### The search for a specified minimum direct gap among crystals of space group P3m1

We look among 12 crystals of space group P3m1 for one with a minimum direct gap of 1.473 eV, within 0.100 eV. The candidates are calculated one after the other with rSCAN, using GPAW. Before these calculations, the structures were relaxed with PBE. As a guide, the table below shows the mean atomic mass of each candidate, known beforehand.

\begin{tabular}{lr}
\hline
candidate & mean atomic mass (u) \\
\hline
ScGaN2 & 35.7 \\
LaScO3 & 46.4 \\
ScBN2 & 20.9 \\
ZrGe3Sn4 & 98.0 \\
ScAlN2 & 25.0 \\
HfSiC2 & 57.6 \\
MgCdSe2 & 73.7 \\
Al3SbP2 & 44.1 \\
AlGaInN3 & 42.3 \\
GaAlN2 & 31.2 \\
ZnCd2S3 & 64.4 \\
ZnCd2Te3 & 112.2 \\
\hline
\end{tabular}

Within crystals of space group P3m1, earlier calculations suggest that a higher mean atomic mass usually comes with a smaller minimum direct gap. That tendency guides which candidate is tried next. We start with ScGaN2. Its minimum direct gap is 2.644 eV. The result is above the target. We therefore move to a higher mean atomic mass and take HfSiC2 (57.6 u), which gives 1.518 eV. This crystal is therefore the one we were looking for, and no further candidates need checking.